**Identifying a crystal with the target Debye temperature among crystals of the WC type**

Which of 13 crystals of the WC type has a Debye temperature of 360 K within 10 K? The Debye temperature is calculated with PET-OMat-S in UPET, one candidate at a time.

Previously calculated mean nearest-neighbour distances of the candidates are given in the table below.

| candidate | mean nearest-neighbour distance (Å) |
|---|---|
| FePd | 2.6712 |
| CoCu | 2.4888 |
| TaN | 2.2377 |
| NbP | 2.5549 |
| TaC | 2.2752 |
| NiPd | 2.6294 |
| CuIr | 2.6707 |
| WGe | 2.6108 |
| WC | 2.2107 |
| NbN | 2.2470 |
| WP | 2.4657 |
| CuRh | 2.6523 |
| CoRh | 2.5867 |

Previous results for crystals of the WC type link a larger mean nearest-neighbour distance mostly to a lower Debye temperature, and the choice is based on this.

First, TaN is calculated, giving 570 K. Being too high, the result calls for a larger mean nearest-neighbour distance. NbP, with 2.5549 Å, gives 558 K. Since the result is too high, we turn to a larger mean nearest-neighbour distance and take CuIr (2.6707 Å). It gives 317 K. A linear estimate from the last two results places the target at a mean nearest-neighbour distance of about 2.6500 Å. The closest remaining candidate is CuRh, at 2.6523 Å, which gives 364 K. This crystal matches the target of 360 K within tolerance and is the one sought, found after four runs.